For Ge3SnO8 (Pmmm), I determine with PET-MAD-S 1.6 calculations in UPET 0.3.1 the biaxial strain in the (001) plane at which the volume per atom comes to 10.28 Å³ within 0.05 Å³. Calculations were feasible at -3, -1.5, 0, +1.5 and +3 % and at no other setting.

At 0 %, the first calculation yields 10.04 Å³. At this point my result was too low. It is known that stretching a crystal usually gives it more volume, so the next setting I chose was +3 %, and it yielded 10.57 Å³. From a linear estimate based on the last two runs, I expect the target near +1.4 %. I run the closest available setting, +1.5 %, and obtain 10.31 Å³. This matches the target of 10.28 Å³ within the tolerance, so I stopped the search after three runs.

All calculations described above appear in the following table, in the order they were made.

| strain (%) | volume per atom (Å³) |
|---|---|
| 0 | 10.04 |
| 3 | 10.57 |
| 1.5 | 10.31 |